## Matching a set band gap among crystals of the CdI2 type

This search goes through 10 crystals of the CdI2 type, one at a time, until one shows a band gap of 0.978 eV within 0.080 eV. Method: HSE06 in the unnamed code. Relaxation was done separately, with PBE+D3(BJ), ahead of these calculations. Candidates with their known mean atomic mass:

| candidate | mean atomic mass (u) |
|---|---|
| ZrO2 | 41.1 |
| SnS2 | 60.9 |
| PtSe2 | 117.7 |
| SiSe2 | 62.0 |
| HfSe2 | 112.1 |
| TiSe2 | 68.6 |
| ZrS2 | 51.8 |
| HfS2 | 80.9 |
| ZrSe2 | 83.1 |
| ZrTe2 | 115.5 |

Guide for the choice: in earlier results for crystals of the CdI2 type, mean atomic mass and band gap mostly move in opposite directions, a higher mean atomic mass with a smaller band gap.

1. A first calculation for ZrTe2 gives 0.000 eV.
2. To raise the result, the next crystal has a lower mean atomic mass: HfSe2, at 112.1 u. Its calculation gives 0.925 eV.

Found after two runs: this crystal is within the tolerance of the target value.